Which of the crystals that contain zirconium reaches the wanted transverse speed of sound

This section describes a search among 13 crystals that contain zirconium for a transverse speed of sound of 4.616 km/s, within a tolerance of 0.100 km/s. Each candidate was calculated in turn with PBEsol as implemented in the unnamed plane-wave code. From earlier calculations, the mean nearest-neighbour distance of each candidate is known. We list these values here.

```
candidate            mean nearest-neighbour distance (Å)
Sr3Zr2RuO9 (P-3m1)                                 2.169
Zr3Al3PdRh2 (P-62m)                                2.650
ZrTiVC2 (R3m)                                      2.114
ZrHfTi2N4 (Pmmm)                                   2.185
ZrTaV4 (F-43m)                                     2.673
ZrAg (R-3m)                                        2.964
Zr2AuRhSn2 (R3m)                                   2.691
MgZrN2 (P3m1)                                      2.081
ZrHfSiGeO8 (I-4)                                   1.788
ZrTi2VN4 (P4/mmm)                                  2.051
Zr2CoAuSn2 (R3m)                                   2.606
ZrHfTiGeO8 (P2)                                    1.928
ZrHf2C2N (P-3m1)                                   2.275
```

Among crystals that contain zirconium, a larger mean nearest-neighbour distance mostly goes with a lower transverse speed of sound, according to earlier results. This guides which candidate to try next.

Starting with ZrAg, we obtain a transverse speed of sound of 1.615 km/s. This is below the target, so we turned to ZrTi2VN4, whose mean nearest-neighbour distance of 2.051 Å is smaller. Its result is 5.352 km/s. A linear estimate from the last two results places the target near a mean nearest-neighbour distance of 2.231 Å. The closest remaining candidate is ZrHf2C2N, at 2.275 Å, which gives 4.170 km/s. Fitting a straight line to the last two results gives a mean nearest-neighbour distance of about 2.190 Å for the target. The next candidate is ZrHfTi2N4 (2.185 Å), the nearest one remaining, which gives 4.646 km/s. That matches the target of 4.616 km/s, so this is the crystal sought, found after four runs.